The goal was to identify which of 12 films with (10-10) faces has a surface energy of 3.140 J/m² to within 0.100 J/m². For this purpose, the surface energy was calculated with SevenNet-0 in SevenNet, one candidate after another.

For each candidate, the mean nearest-neighbour distance obtained in earlier calculations is given in the table below.

\begin{tabular}{lrrr}
\hline
candidate & crystal structure & film & mean nearest-neighbour distance (Å) \\
\hline
TiGaNi(10-10) & P-62m & 11.6 Å & 2.472 \\
ZnO(10-10) & wurtzite & 8.4 Å & 1.930 \\
GaP(10-10) & wurtzite & 13.3 Å & 2.350 \\
Li5Mg(10-10) & P-62m & 13.7 Å & 2.981 \\
GaAs(10-10) & wurtzite & 13.8 Å & 2.462 \\
AgAu(10-10) & R-3m & 4.2 Å & 2.851 \\
YSc2N3(10-10) & P-3m1 & 8.5 Å & 2.107 \\
ZrHf2C3(10-10) & P-3m1 & 8.6 Å & 2.228 \\
MgTe(10-10) & wurtzite & 11.9 Å & 2.764 \\
Pd2Si(10-10) & P-62m & 16.8 Å & 2.444 \\
LiC6(10-10) & P6/mmm & 11.2 Å & 1.517 \\
ScGaN2(10-10) & R-3m & 5.4 Å & 1.942 \\
\hline
\end{tabular}

The choice of candidates was guided by earlier results for films with (10-10) faces, in which a larger mean nearest-neighbour distance mostly goes together with a lower surface energy.

The initial calculation, for Li5Mg(10-10), gives 0.373 J/m². The value falls short of the target, and we therefore selected ScGaN2(10-10), whose mean nearest-neighbour distance of 1.942 Å is smaller. Its calculation gives 1.181 J/m². As the value lies below the target, the search continued with LiC6(10-10), which has a smaller mean nearest-neighbour distance of 1.517 Å and gives 3.188 J/m². With agreement within the tolerance, this crystal is the one sought, found after three runs.